# Computational screening of single layers by effective hole mass

The aim is an effective hole mass of 1.44 mₑ (within 0.04 mₑ) among 10 single layers. rev-vdW-DF2 calculations in VASP treat one candidate at a time.

As a starting point, the table below gives the minimum direct gap of each candidate from earlier calculations.

| candidate | minimum direct gap (eV) |
|---|---|
| Zr2Se3S | 0.5 |
| MoSe2 | 1.5 |
| HfPtSe2S2 | 0.9 |
| HfPt3Te4Se4 | 0.5 |
| Sc2Ge2S5 | 1.1 |
| GeH | 1.0 |
| Sb2Se3 | 0.9 |
| V2Sn3O8 | 2.2 |
| MoS2 | 1.8 |
| Pb2TeSe | 0.9 |

The choice of candidates relies on a trend from earlier results for single layers: a larger minimum direct gap mostly goes with a larger effective hole mass.

For GeH, the first candidate, the calculated effective hole mass is 0.09 mₑ. A larger minimum direct gap is needed, and V2Sn3O8 (2.2 eV) is calculated next, returning 1.44 mₑ. Matching the target of 1.44 mₑ, this crystal is the one sought, found after two runs.